For PbTe (rock salt), we look for the share of Te replaced by Se at which the mean nearest-neighbour distance comes to 3.09 Å, allowing 0.01 Å either way. We use r2SCAN in VASP for each calculation. We can only run the calculations at the following settings: 0, 25, 50, 75 and 100 %. Values in between are not available.

At 0 %, the first calculation gives 3.27 Å.

Here is what we know so far: the first run used the end of the range, and its value is too high. The remaining settings all lie on one side of it. Trying 25 % next, we get 3.23 Å.

That was the right direction, but we are still short of the target. Going on to 50 % gives 3.19 Å.

We moved in the right direction, but not far enough yet. The next run is at 75 %, and it gives 3.14 Å.

The last step went the right way but not far enough, so we go further, to 100 %. This gives 3.09 Å.

That is close enough to the target of 3.09 Å, so the search stops here after five runs.